The task is to pick, from 14 crystals of two elements, one with a mean nearest-neighbour distance of 2.63 Å, allowing 0.03 Å either way. The mean nearest-neighbour distance of each candidate is calculated with r2SCAN in the unnamed code, one at a time.

For each candidate we already know the mean atomic mass, as the following table shows.

| candidate | structure | mean atomic mass (u) |
|---|---|---|
| MnAu2 | I4/mmm | 149.63 |
| V3Si | Pm-3n | 45.23 |
| Rh2Ir | Immm | 132.68 |
| Cr2Al | I4/mmm | 43.66 |
| Ti2Ag | I4/mmm | 67.87 |
| Ga3Ni2 | P-3m1 | 65.31 |
| SiSn | P2_1 | 73.40 |
| Si7C | C2/m | 26.08 |
| Ge7Sn | Pmm2 | 78.39 |
| ZnP4 | P2_1/c | 37.86 |
| AgC6 | P6/mmm | 25.71 |
| Al3Mo | Cu3Au type | 44.22 |
| RuSe2 | Pa-3 | 86.34 |
| Sb2Se3 | Pnma | 96.09 |

Our choice was guided by earlier results for crystals of two elements, which show that those with a higher mean atomic mass mostly also have a larger mean nearest-neighbour distance.

The calculation for V3Si, the first candidate, gives 2.41 Å. Since we are below the target, we look for a higher mean atomic mass. For SiSn it is 73.40 u, and the result is 2.54 Å. The last two results define a straight line, which meets the target at a mean atomic mass of about 92.90 u. Of the remaining candidates, Sb2Se3 with 96.09 u is nearest to this, and it gives 2.63 Å. This crystal is therefore the one we set out to find, with 2.63 Å as the target, and no further candidates needed checking.